Finding the biaxial strain in its plane that gives HgPbSe2 (single layer) a chosen band gap

The aim is to find the biaxial strain in its plane giving HgPbSe2 (single layer) a band gap of 0.651 eV, accurate to 0.008 eV. Each run is an r2SCAN calculation in VASP. The runs are restricted to -1.5, -0.75, 0 and +0.75 %. No other settings can be used.

We start at −1.5 %, which gives 0.694 eV.

With the first run at the end of the available range and its result too high, the search can only move one way. Next is −0.75 %, which gives 0.649 eV.

That is within the tolerance, and the search is complete.